This search covers 12 films that contain cobalt. The goal is a net spin moment per atom of 1.180 μB within 0.050 μB, and we calculate candidates one at a time using PBEsol in VASP 6.6.1. For each candidate, the density of states near the Fermi level from earlier calculations is as follows.

| candidate | crystal structure | film | DOS within 0.2 eV of the Fermi level (states/eV per atom) |
|---|---|---|---|
| CoCuAg(11-20) | P3m1 | 5.3 Å | 0.82 |
| AlCoRh2(100) | – | 8 Å, Al at the surface | 1.14 |
| AlCo3B2(010) | – | 11 Å, Al at the surface | 0.66 |
| V2MnCo(110) | P4/mmm | 6.1 Å | 0.88 |
| CoRh2Si2(0001) | – | 10 Å, Co at the surface | 0.77 |
| MnCoGe2(100) | C2/m | 5.5 Å | 0.62 |
| Co3Ag(100) | Pmmn | 6.2 Å | 1.03 |
| Al2CoRu2(001) | – | 14 Å, Co at the surface | 0.76 |
| FeCoB2(100) | Pmn2_1 | 9.0 Å | 0.61 |
| Co5Ni(001) | P2/m | 18.0 Å | 1.12 |
| NaCoO2(010) | Pmmn | 6.5 Å | 0.65 |
| Co2Rh(10-10) | P-3m1 | 4.5 Å | 1.47 |

Past results for films that contain cobalt point the way: a higher density of states near the Fermi level has mostly come with a larger net spin moment per atom, and the choice follows from that.

1. The first candidate is FeCoB2(100), and its net spin moment per atom comes out as 0.270 μB.
2. Too low a value calls for a higher density of states near the Fermi level. The candidate AlCoRh2(100), with 1.14 states/eV per atom, is calculated next and gives 0.542 μB.
3. Below the target. Co2Rh(10-10) has a higher density of states near the Fermi level, 1.47 states/eV per atom, and gives 1.290 μB.

We are closing this search with no hit. Judging by the results so far and the rule we searched by, the density of states near the Fermi level of the wanted crystal should lie between 1.14 states/eV per atom and 1.47 states/eV per atom. None of the untried candidates has a density of states near the Fermi level in that interval. The closest was Co2Rh(10-10), with 1.290 μB.